Searching among crystals that contain bismuth for a wanted band gap

There are 11 crystals that contain bismuth to choose from. The target is a band gap of 4.0 eV, with a tolerance of 0.2 eV. The candidates are calculated one after another with HSE06@PBE in GPAW. Before these calculations, all structures were relaxed with PBE.

The mean atomic mass is already known for every candidate. It is listed in the table below.

\begin{tabular}{lrr}
\hline
candidate & structure & mean atomic mass (u) \\
\hline
AgBiSe2 & P3m1 & 118.70 \\
BaNaZrBiO6 & P4/nmm & 55.65 \\
Ca4BiPO & I4mm & 59.47 \\
BiF3 & Fm-3m & 66.49 \\
Cs2RbBiF6 & Fm-3m & 67.43 \\
GaBiO3 & I4/mcm & 65.34 \\
Ge2BiSbTe5 & Cm & 123.78 \\
Sr2Bi2O5 & P2\_1/c & 74.80 \\
Sr6BiAsN2 & Fm-3m & 83.76 \\
Au2BiAsO8 & C2 & 67.15 \\
KZr2BiO6 & C2/m & 52.65 \\
\hline
\end{tabular}

The choice of candidate follows earlier results. For crystals that contain bismuth, the band gap mostly falls as the mean atomic mass rises.

First, Sr2Bi2O5 is calculated. The result is 3.2 eV.

This is too low. The next choice is GaBiO3, which has a lower mean atomic mass of 65.34 u. Its result is 2.5 eV.

The rule of thumb did not work for GaBiO3. Its result moved away from the target. Clearly, the mean atomic mass is not the only factor. The search goes on. Since the value is too low, the search moves to a lower mean atomic mass. The next candidate is KZr2BiO6, with 52.65 u. It gives 4.1 eV.

The result lies within the tolerance. This crystal is the answer, found after three runs.